This entry searches 14 crystals of space group I4mm for one with a maximum zone-centre phonon frequency without LO shift of 286.7 cm⁻¹, within 20.0 cm⁻¹. Each candidate is calculated in turn with SevenNet-l3i5 in SevenNet.

The table below lists the mean nearest-neighbour distance of each candidate, taken from earlier calculations.

| candidate | mean nearest-neighbour distance (Å) |
|---|---|
| TaNbSe5 | 2.485 |
| Nb2WCN2 | 2.151 |
| WSiO5 | 1.737 |
| Ca3NbAlO7 | 2.028 |
| Ti2NbCN2 | 2.135 |
| CoNiRu | 2.499 |
| WSiGe | 2.662 |
| Sr3NbAlO7 | 2.095 |
| NaLaIrO4 | 2.091 |
| Ba3NbAlO7 | 2.161 |
| GaIn4SbAs4 | 2.746 |
| TiTaNbSi3 | 2.562 |
| TaNb3Zn2Ge4Sb2 | 2.729 |
| BaSrIrO4 | 2.199 |

For crystals of space group I4mm, earlier results point to a simple pattern: the mean nearest-neighbour distance and the maximum zone-centre phonon frequency without LO shift tend to move in opposite directions. A larger mean nearest-neighbour distance mostly means a lower maximum zone-centre phonon frequency without LO shift, and the choice follows from that.

1. The first crystal calculated is GaIn4SbAs4. Its maximum zone-centre phonon frequency without LO shift is 187.5 cm⁻¹.
2. To bring the value up, a crystal with a smaller mean nearest-neighbour distance is needed. WSiGe, with a mean nearest-neighbour distance of 2.662 Å, gives 411.1 cm⁻¹.
3. A straight line through the last two results puts the target at a mean nearest-neighbour distance of about 2.709 Å. Of the candidates left, TaNb3Zn2Ge4Sb2 comes nearest, at 2.729 Å, and gives 296.2 cm⁻¹.

That matches 286.7 cm⁻¹ within the tolerance, so this crystal is the one sought, found after three runs.